Which of these 10 crystals that contain gold reaches a volume per atom of 35.75 Å³? A miss of up to 0.70 Å³ is allowed. We compute the volume per atom of one candidate after another, using PET-OMat-S+D3(BJ) in UPET 0.3.1. We start from the mean atomic mass, which is known for all candidates:

| candidate | mean atomic mass (u) |
|---|---|
| AlAuSeS (Pmm2) | 83.75 |
| ScAuBr4 (C2/m) | 93.59 |
| CsAuTe (Pmma) | 152.49 |
| AlAuTeSe (Pmm2) | 107.63 |
| AuAsP2Se7 (C2) | 80.60 |
| K3AuGe4 (Pmmn) | 75.60 |
| AgAuF4 (I4/mcm) | 63.47 |
| Au5HCl4 (I4/mmm) | 112.77 |
| CuAuI2 (P3m1) | 128.58 |
| ScAuSi (half-Heusler) | 90.00 |

Earlier work on crystals that contain gold helps here. In those crystals, the volume per atom mostly rises as the mean atomic mass rises. So we pick candidates accordingly.

1. The first candidate is AlAuSeS. Its volume per atom comes out at 20.69 Å³.
2. The result is below the target. We move to CuAuI2, with a higher mean atomic mass of 128.58 u. Its result is 29.50 Å³.
3. Too low. The next candidate should have a higher mean atomic mass. We take CsAuTe (152.49 u), which gives 39.18 Å³.

No match, then. The mean atomic mass of the wanted crystal ought to lie between 128.58 u and 152.49 u. That follows from the results and from the rule that guided the search. Yet none of the remaining candidates has a mean atomic mass in that range. The best result was for CsAuTe: 39.18 Å³.